For Bi2O3 (Fdd2) we search for the biaxial strain in the (010) plane that gives a volume per atom of 16.269 Å³ within 0.030 Å³. Each run is a PBEsol calculation in VASP. Runs are possible only at -1, 0, +1 and +2 %.

Starting point: 0 %, which gives 16.446 Å³. Our last value was too high, and since stretching a crystal usually gives it more volume, we know where to look next. The run at −1 % gives 16.262 Å³. That is close enough to 16.269 Å³ to count, so the search ends after two runs. The setting that would give exactly 16.269 Å³ lies, by interpolation, near −0.96 %.